The task is to find the pressure at which MgZnSnO4 (Imma) has a mean nearest-neighbour distance of 2.0028 Å, within 0.0030 Å. For this, calculations are made with PET-OMAD-S in UPET 0.3.1. For this question, the settings at which runs can be carried out are 0, 1.5, 3 and 6 GPa, and no others.

To begin with, a calculation is made at 0 GPa. It gives 2.0245 Å. So far the result is too high. It is known that pressure usually brings the atoms closer together. Accordingly, 1.5 GPa is tried next, and 2.0165 Å is obtained. The next setting is found with a straight line through the last two runs, which meets the target at about 4.1 GPa. At 3 GPa, the nearest setting available, a value of 2.0089 Å is obtained. The last step went in the right direction but not far enough. The next run is therefore made further on, at 6 GPa, and gives 1.9947 Å. The target of 2.0028 Å lies between the results for the neighbouring settings 3 GPa and 6 GPa, but neither result is within the tolerance. No setting meets the target. The closest is 3 GPa, with 2.0089 Å. A straight line between the two results reaches the target at about 4.3 GPa.